This part searches for a value of the biaxial strain in the (111) plane that brings the strain normal to the plane of InPt3 (Cu3Au type) to 0.769 %. Results within 0.100 % count as a match. The method is PBEsol, and the program is VASP 6.6.1. Runs are possible only at the following settings: -1.6, -0.8, +0.8 and +1.6 %.

I started at +1.6 %. This gives -1.480 %. So far the result is too low. Since a crystal that is stretched in a plane usually gets thinner across it, the next setting should be -0.8 %. The run with -0.8 % gives 0.744 %. This value is close enough to 0.769 %. No further runs are needed.